### Finding the biaxial strain in the (0001) plane at which AlGa2InO6 (R3) reaches a target minimum direct gap

For AlGa2InO6 (R3), which biaxial strain in the (0001) plane brings the minimum direct gap to 2.35 eV, within 0.03 eV? We calculate it with LDA, using GPAW. We used structures already relaxed with PBEsol and did not relax them again. Any run has to use one of -2.4, -1.2, 0, +1.2 and +2.4 %. Settings in between are not available.

At -2.4 % the result is 3.03 eV.

The first run used an end of the available range and gave a value above the target. Only settings on one side remain, so 0 % is run next. It gives 2.82 eV.

We moved toward the target but not far enough. The next run, at +1.2 %, gives 2.64 eV.

From the last two runs, a straight line gives about +3.1 %. Closest available is +2.4 %, which gives 2.37 eV.

That is within the tolerance, so the search stops here.

All the runs so far appear below, from first to last.

| strain (%) | minimum direct gap (eV) |
|---|---|
| -2.4 | 3.03 |
| 0 | 2.82 |
| 1.2 | 2.64 |
| 2.4 | 2.37 |